This entry records a search among 10 crystals of three elements for one with a band gap of 0.772 eV, within 0.080 eV. Candidates are calculated one after another with GLLB-SC, using GPAW 26.7.0. These calculations start from structures that had already been relaxed with rev-vdW-DF2. Each candidate's mean atomic mass is available beforehand and is given in the table.

```
candidate  structure  mean atomic mass (u)
AlIn2N3         Cmcm                    50
Ge2NCl        Pmn2_1                    49
PbBi4Te7       P-3m1                   161
GeSnO2          Aem2                    56
Pb3P2O8         R-3m                    62
SnBi4Te7       P-3m1                   154
W2Te3Se         C2/m                   138
GeSnO2          P4mm                    56
W2Te3Se        P-6m2                   138
Cd3SnBr8       P-6m2                    91
```

The choice is guided by earlier results for crystals of three elements: in these, the band gap is mostly smaller where the mean atomic mass is higher.

First, Ge2NCl is calculated: 1.341 eV. Too high, so Pb3P2O8 is chosen next for its higher mean atomic mass of 62 u. Its result is 5.784 eV. Contrary to the rule of thumb, Pb3P2O8 takes the value further from the target. Evidently the mean atomic mass is not the only factor. As the result is too high, the search moves to a higher mean atomic mass, choosing PbBi4Te7 (161 u). This gives 0.773 eV. With this result the crystal sought has been found, and the search ends.